Target: a mean nearest-neighbour distance of 2.467 Å for TaW3SeS7 (P3m1), within 0.002 Å. The setting varied is biaxial strain in the (0001) plane, and each run is carried out with rev-vdW-DF2 in CP2K 2026.2. Only the settings -3, -1.5, 0, +1.5 and +3 % are available for runs in this workflow.

The first run, at 0 %, gives 2.444 Å. At this point the result is too low. It is known that stretching a crystal usually moves its atoms apart, so the search moves to +1.5 %, obtaining 2.455 Å. A linear estimate from the last two results puts the target at roughly +3.1 %, so the next run is at +3 %. It gives 2.467 Å. This lies within the tolerance, so the search ends.